Among 11 crystals of space group Pm that contain selenium, one with a formation energy of -0.71 eV/atom, within 0.10 eV/atom, is wanted. Calculations with SevenNet-l3i5 in SevenNet treat one candidate at a time.

The mean atomic mass of every candidate is already known. The table lists it.

```
candidate     mean atomic mass (u)
Cd3PbTe2Se2                  119.7
Mg3PbTe2Se2                   86.7
Zr3TiSe2O6                    48.0
BaZnSeO                       74.4
MgZn7Se8                      69.6
Zn3PbTe2Se2                  102.1
Zn7HgSe8                      80.6
Hg3PbTe2Se2                  152.8
La8SeS7O4                     73.9
Mn2Cd4Te3Se3                  98.3
Ge3SnTe2Se2                   93.7
```

In earlier results for crystals of space group Pm that contain selenium, the mean atomic mass and the formation energy mostly rise together, so a higher mean atomic mass points to a higher formation energy. This rule informs the choice.

For Cd3PbTe2Se2, the first candidate, the calculation yields -0.48 eV/atom. This is too high, so a crystal with a lower mean atomic mass comes next. It is Zn3PbTe2Se2, with a mean atomic mass of 102.1 u, and it gives -0.49 eV/atom. The next candidate, Ge3SnTe2Se2, has a lower mean atomic mass of 93.7 u, since the last result was too high. It gives -0.20 eV/atom. With Ge3SnTe2Se2, the search moves away from the target. The mean atomic mass clearly does not account for everything. We proceed nonetheless. Since the value is too high, the next candidate should have a lower mean atomic mass. For Zn7HgSe8 (80.6 u), the result is -0.63 eV/atom. This meets the target of -0.71 eV/atom within the tolerance. The crystal sought has been found after four runs.